Using VASP 6.6.1 with PBEsol, the search determines the biaxial strain in the (001) plane at which the volume per atom of Mg2HgTe2Se (I-4m2) equals 31.227 Å³, within a tolerance of 0.020 Å³. Runs are possible only at the following settings: 0, +1.2, +2.4 and +3.6 %.

Starting at 0 %, the workflow obtains 31.173 Å³. The latest result is too low. The next setting is taken from the side indicated by the fact that stretching a crystal usually gives it more volume, so the search proceeds to +1.2 %, where the value is 31.296 Å³. No available setting meets the tolerance. The target of 31.227 Å³ lies between the results of the neighbouring settings 0 % and +1.2 %, but both miss it by too much. Of the two, 0 % comes closest with 31.173 Å³, and linear interpolation places the target at roughly +0.5 %.